Selecting from crystals of space group P-3m1 that contain platinum on the basis of Fermi velocity

From a pool of 13 crystals of space group P-3m1 that contain platinum, one candidate at a time is calculated with PBEsol in VASP, with the goal of finding a Fermi velocity of 2.281 ×10⁵ m/s to within 0.200 ×10⁵ m/s.

Previously computed values of the volume per atom are collected for all candidates in the following table.

```
candidate  volume per atom (Å³)
Pd2Pt                      14.7
PdPt2                      14.8
PdPtSn2                    19.9
PdPtS2                     16.0
NiPt                       13.1
PdPtSe2                    18.1
PdPtTe2                    21.2
NiPtS2                     14.5
Al2CuPt                    15.9
PtSb2                      23.2
PtIr                       14.6
CuPtSb2                    19.8
ZnAl2Pt                    17.3
```

In the case of crystals of space group P-3m1 that contain platinum, earlier work shows that a larger volume per atom is largely associated with a higher Fermi velocity, and the search is steered accordingly.

1. The initial calculation, for CuPtSb2, returns a Fermi velocity of 7.695 ×10⁵ m/s.
2. The result is above the target, so NiPt, with a smaller volume per atom of 13.1 Å³, is calculated next and gives 2.309 ×10⁵ m/s.

The target is reproduced within the tolerance, and this crystal is accordingly selected.